Finding the biaxial strain in the (100) plane that gives CdPb3Se4 (C2/m) a target minimum direct gap

Which biaxial strain in the (100) plane gives CdPb3Se4 (C2/m) a minimum direct gap of 0.756 eV, to within 0.009 eV? Runs with PBEsol in VASP settle the question. Only the settings -1.5, 0, +1.5 and +3 % are available for runs.

A first calculation at 0 % gives 0.686 eV. This lies too low. To learn which way the value moves, a second run at +3 % follows, giving 0.839 eV. A linear estimate from the last two runs points to about +1.4 %. You take the closest setting, +1.5 %, and get 0.753 eV. With this result the search is complete.

The table below lists every run described above, in the order in which they were made.

| strain (%) | minimum direct gap (eV) |
|---|---|
| 0 | 0.686 |
| 3 | 0.839 |
| 1.5 | 0.753 |